Calculations with MACE-MPA-0 (MACE 0.3.16) were used to establish which biaxial strain in the (0001) plane brings the volume per atom of V2C (CdI2 type) to 10.98 Å³, with a tolerance of 0.01 Å³. Only the settings 0, +0.75, +1.5 and +2.25 % were accessible in the calculations.

The first run, at +2.25 %, gives 11.17 Å³.

The value obtained so far is too high. Since stretching a crystal usually gives it more volume, the next run uses +0.75 %, which gives 10.98 Å³. With this value inside the tolerance, the search is complete.